### Mean nearest-neighbour distance of Li2TaSbO6 (R3) as a function of pressure

For Li2TaSbO6 (R3), I searched for the pressure that gives a mean nearest-neighbour distance of 1.961 Å, within 0.003 Å. The runs used MACE-MPA-0 in MACE 0.3.16. I can only run it at 0, 3, 6, 9 and 12 GPa.

At 0 GPa, the first result is 1.988 Å.

Right now the value is too high. Since pressure usually brings the atoms closer together, I moved to 3 GPa. The value there is 1.975 Å.

From the last two runs, a linear estimate gives about 6.2 GPa. The closest available choice is 6 GPa. The result there is 1.962 Å.

That result meets the target within the tolerance. No further runs are needed.